# Which thickness of a film with (001) faces gives CaS (rock salt) the wanted minimum direct gap

I looked for the thickness of a film with (001) faces that brings the minimum direct gap of CaS (rock salt) to 2.49 eV, within 0.02 eV, using PBE in FLEUR and trying one setting after another. The geometries come from an earlier relaxation with PBEsol, not from these calculations. Bear in mind that the calculations can be set up at 5.6, 8.5, 11.3 and 14.1 Å and at no other settings.

To begin with I tried 14.1 Å, which gave 2.38 eV. Because the run at the end of the range already gave too low a value, the remaining candidates all lay on one side of it. Of those, 8.5 Å was next, and it gave 2.48 eV. Since this lies within the tolerance, the search was complete after two runs.